This search fixes the strain along [001] under uniaxial stress for which MoGe2 (Pnma) reaches a volume per atom of 16.184 Å³, give or take 0.008 Å³. Calculations: SevenNet-0, SevenNet 0.13.0. We can run the calculations only at 0, +1, +2 and +3 %.

We start at 0 % and get 16.133 Å³. We know that stretching a crystal usually gives it more volume. With the value too low, the next setting is +2 %, and it returns 16.243 Å³. From the last two runs a straight line gives roughly +0.9 %. We take +1 % as the nearest setting. Result: 16.188 Å³. That is within the tolerance. The search takes three runs in total.